Picking one of the films with (110) faces to match an ionisation energy

The aim is to find, among 13 films with (110) faces, one with an ionisation energy of 5.345 eV (tolerance 0.100 eV). Each candidate is calculated in turn with PBE+D3(BJ) in CP2K. The structures had been relaxed with PBEsol beforehand. Earlier calculations give the following band gaps for the candidates:

```
candidate      crystal structure    film  band gap (eV)
AlCuSe2(110)               I-42d   3.9 Å           2.47
MgO(110)               rock salt  16.4 Å           2.12
MgS(110)               rock salt   7.3 Å           1.66
BP(110)              zinc blende   6.4 Å           0.67
InN(110)             zinc blende  10.6 Å           0.45
Ca2ZnN2(110)              I4/mmm  10.0 Å           0.98
GaP(110)             zinc blende  13.5 Å           0.94
GaInP2(110)               Pmn2_1   3.6 Å           0.37
AgGaS2(110)                I-42d   6.0 Å           1.90
LiAgTe(110)         half-Heusler   4.6 Å           1.48
ZnSe2(110)                  Pa-3   8.8 Å           0.89
In2Si2O7(110)               C2/m  15.6 Å           2.29
BaSrBiCl(110)             P4/mmm   9.9 Å           0.49
```

The choice is guided by earlier results for films with (110) faces, where a larger band gap mostly came with a higher ionisation energy.

1. First candidate: AgGaS2(110), with an ionisation energy of 6.034 eV.
2. Too high. Moving to a smaller band gap, I ran LiAgTe(110) (band gap 1.48 eV) and got 4.424 eV.
3. A straight line through the last two results puts the target at a band gap of about 1.72 eV. The closest remaining candidate is MgS(110) (1.66 eV), which gives 5.432 eV.

That is close enough to 5.345 eV to be within the tolerance, so this crystal is the one sought.